The question here is which biaxial strain in the (001) plane brings the density of TiSi (Pnma) to 4.16 g/cm³, within 0.01 g/cm³. We answer it with PET-OMat-S calculations in UPET 0.3.1. The choice is limited to the settings that can actually be calculated, namely 0, +1, +2 and +3 %.

The first run, at +2 %, gives 4.09 g/cm³.

Physics gives a clear hint here, since stretching a crystal usually lowers its density. As the value so far is too low, the next step is +1 %, which yields 4.16 g/cm³. That is within the tolerance, so the search ends here after two runs.